## Finding the shear strain between [11-20] and [1-100] that gives La2O3 (P-3m1) a set band gap

Find, with r2SCANh in VASP 6.6.1, the shear strain between [11-20] and [1-100] that gives La2O3 (P-3m1) a band gap of 4.989 eV within 0.005 eV. The calculations can be run at 0, +1.8, +3.6 and +5.4 % and at no other setting.

The run at 0 % comes out at 5.092 eV. With the extreme setting the value is too high, which leaves settings on one side only. +3.6 % comes next and gives 5.027 eV. Drawing a straight line through the last two results gives roughly +5.7 %. The closest setting, +5.4 %, yields 4.988 eV. This meets the target: +5.4 % gives 4.988 eV, after three runs.